The task: among 12 crystals that contain selenium, find one with a band gap of 0.819 eV, within 0.100 eV. Each candidate is calculated in turn with LDA in Quantum ESPRESSO 7.5. Before these calculations, the crystal structures had been relaxed with another method, PBEsol.

The table lists the known mean atomic mass of each candidate:

<table>
<tr><th>candidate</th><th>structure</th><th>mean atomic mass (u)</th></tr>
<tr><td>Na2MgSeS</td><td>I2_12_12_1</td><td>36</td></tr>
<tr><td>Zn4CdSe5</td><td>I-4m2</td><td>77</td></tr>
<tr><td>Ge4SnTe2Se3</td><td>R3m</td><td>90</td></tr>
<tr><td>PbSeO3</td><td>P2_1/m</td><td>67</td></tr>
<tr><td>ZnSe</td><td>zinc blende</td><td>72</td></tr>
<tr><td>BaSe</td><td>rock salt</td><td>108</td></tr>
<tr><td>MgCdSe2</td><td>P3m1</td><td>74</td></tr>
<tr><td>Pb4TeSeS2</td><td>Pm</td><td>137</td></tr>
<tr><td>Fe2SbSe</td><td>P-6m2</td><td>78</td></tr>
<tr><td>CdSe2O5</td><td>C2/c</td><td>44</td></tr>
<tr><td>BaTaSe2</td><td>P-6m2</td><td>119</td></tr>
<tr><td>HfSiSe</td><td>P4/nmm</td><td>95</td></tr>
</table>

Among crystals that contain selenium, a higher mean atomic mass mostly goes with a smaller band gap. Earlier results show this. We use it to pick the next candidate.

For ZnSe, the first candidate, the calculation gives 1.087 eV. That is too high. So a crystal with a higher mean atomic mass comes next: Zn4CdSe5, whose mean atomic mass is 77 u. It gives 0.833 eV. The result matches 0.819 eV within the tolerance. The search among the crystals stops here.